For ZrWO5 (Pmm2), the pressure giving a band gap of 1.24 eV, with a tolerance of 0.03 eV, was searched for. The calculations were carried out at the PBE level using VASP 6.6.1. Only the settings 0, 5, 10 and 20 GPa can be used for the runs.

Initially, 10 GPa was used, and 0.96 eV was obtained. The first value lies below the target. To establish which way to proceed, a second run was carried out at 0 GPa. The result was 1.25 eV.

This lies within the tolerance, and the search is ended. Interpolation between the runs places the exact target of 1.24 eV at about 0.34 GPa.